The density of ZrHfN2 (C2/m) is to be brought to 10.703 g/cm³, within 0.020 g/cm³, by adjusting the strain along [001] under uniaxial stress. Each run is a PET-MAD-S 1.6 calculation in UPET 0.3.1. Results can be obtained at -3, -1.5, 0, +1.5 and +3 % and at no other setting.

The initial run is made at 0 % and gives 10.493 g/cm³. Given that stretching a crystal usually lowers its density, a value that is too low points towards -1.5 %. The run at that setting gives 10.598 g/cm³. Drawing a straight line through the two latest results gives roughly -3.0 %. The run is made at -3 %, the nearest available, and returns 10.713 g/cm³. That result lies within the tolerance, and the search is complete.